# Finding the biaxial strain in the (110) plane that gives Ga2HgSe4 (I-4) its desired volume per atom

Calculations with r2SCAN, performed in VASP 6.6.1, are used to locate the biaxial strain in the (110) plane at which Ga2HgSe4 (I-4) has a volume per atom of 25.2 Å³, within 0.1 Å³. Calculations are available only at the following settings: -3, -2, -1 and 0 %.

A first calculation at 0 % yields 26.2 Å³.

It is well established that stretching a crystal usually gives it more volume. As the current result was too high, the setting -2 % was the sensible next choice, and it returned 25.5 Å³.

A linear estimate from the two most recent results points to roughly -2.9 %. The closest setting that can be used is -3 %, and it yields 25.2 Å³.

That is close enough to the target of 25.2 Å³, so the search stops after three runs.